## Search for a prescribed formation energy among crystals that contain zinc

Which of 13 crystals that contain zinc has a formation energy of -1.46 eV/atom, within 0.10 eV/atom? We calculate the formation energy one candidate at a time with revPBE in SIESTA 5.4.2. From earlier calculations, the candidates have the following mean nearest-neighbour distances:

```json
[
  {"candidate": "ZnSnN2", "structure": "P3m1", "mean nearest-neighbour distance (Å)": 2.0877},
  {"candidate": "Mg3ZnCd2O6", "structure": "C2/m", "mean nearest-neighbour distance (Å)": 2.1693},
  {"candidate": "MgZnF4", "structure": "Cmmm", "mean nearest-neighbour distance (Å)": 2.0682},
  {"candidate": "Hf2ZnPt", "structure": "P4mm", "mean nearest-neighbour distance (Å)": 2.8156},
  {"candidate": "ZnS", "structure": "P3m1", "mean nearest-neighbour distance (Å)": 2.3969},
  {"candidate": "YZn2InSi2N6", "structure": "P1", "mean nearest-neighbour distance (Å)": 1.8815},
  {"candidate": "ZnS", "structure": "wurtzite", "mean nearest-neighbour distance (Å)": 2.3961},
  {"candidate": "SrTaZnO4", "structure": "I4mm", "mean nearest-neighbour distance (Å)": 2.0458},
  {"candidate": "Zn6TeS5", "structure": "P3m1", "mean nearest-neighbour distance (Å)": 2.4173},
  {"candidate": "ZnCd3O4", "structure": "Pm-3m", "mean nearest-neighbour distance (Å)": 2.3646},
  {"candidate": "Zn2CdPb", "structure": "F-43m", "mean nearest-neighbour distance (Å)": 3.0976},
  {"candidate": "Zn5Te2Se2S", "structure": "R3m", "mean nearest-neighbour distance (Å)": 2.5081},
  {"candidate": "YZn", "structure": "CsCl type", "mean nearest-neighbour distance (Å)": 3.1098}
]
```

Guided by earlier results, in which crystals that contain zinc with a larger mean nearest-neighbour distance mostly show a higher formation energy, the search proceeds accordingly.

We start with SrTaZnO4, whose formation energy comes out as -2.26 eV/atom. This is too low, so a crystal with a larger mean nearest-neighbour distance follows: ZnS (wurtzite) (2.3961 Å), giving -0.73 eV/atom. From a straight line through the last two points, the target lies at a mean nearest-neighbour distance near 2.2290 Å. We calculate Mg3ZnCd2O6 (2.1693 Å) and obtain -1.78 eV/atom. A straight line through the last two results puts the target at a mean nearest-neighbour distance of about 2.2384 Å. Of the remaining candidates, ZnCd3O4 (2.3646 Å) comes nearest and gives -0.99 eV/atom. The search ends without a match. The results so far and the guiding rule place the wanted mean nearest-neighbour distance between 2.1693 Å and 2.3646 Å, but no untried candidate falls in this interval. The closest result is that of Mg3ZnCd2O6, at -1.78 eV/atom.